Out of 13 crystals that contain aluminium, we want one whose formation energy comes to -1.2081 eV/atom, with a tolerance of 0.1000 eV/atom. The formation energy is computed with r2SCAN in GPAW, one candidate after another. The following table gives the known mean atomic mass for each candidate.

| candidate | mean atomic mass (u) |
|---|---|
| Rb2Al2As2O7 (Imm2) | 37 |
| Al3NiCuPt (Amm2) | 66 |
| AlCu2Ag (F-43m) | 65 |
| AlIn4As4P (Cm) | 82 |
| LaAl2BiO6 (P-3m1) | 50 |
| Al3Cu2Ag (P2/m) | 53 |
| Ti2NbAl6 (C222) | 39 |
| Y6ScAlN8 (P2/m) | 45 |
| AlBAs2 (P3m1) | 47 |
| YAl3F12 (Im-3m) | 25 |
| Al2CuO4 (spinel) | 26 |
| Al3AsP2 (Pmm2) | 36 |
| LaY2AlO6 (R3) | 44 |

We can use a trend from earlier results here. For crystals that contain aluminium, those with a higher mean atomic mass mostly also have a higher formation energy.

The first candidate is YAl3F12, and its formation energy comes out as -3.8981 eV/atom. The value is below the target, so we go to a higher mean atomic mass. Al3Cu2Ag, with 53 u, gives -0.0780 eV/atom. From a straight line through the last two results, the target should sit at a mean atomic mass of about 45 u. Y6ScAlN8, with 45 u, is the nearest remaining candidate and gives -1.8142 eV/atom. The last two results give a linear estimate of about 48 u for the mean atomic mass. Of the crystals still left, AlBAs2 is closest at 47 u. Its result is -0.1161 eV/atom. The search stops here with no hit. Judging from the results and the selection rule, the mean atomic mass of the wanted crystal should lie between 45 u and 47 u, and no candidate left on the list has a mean atomic mass in that window. For reference, the nearest value came from Y6ScAlN8: -1.8142 eV/atom.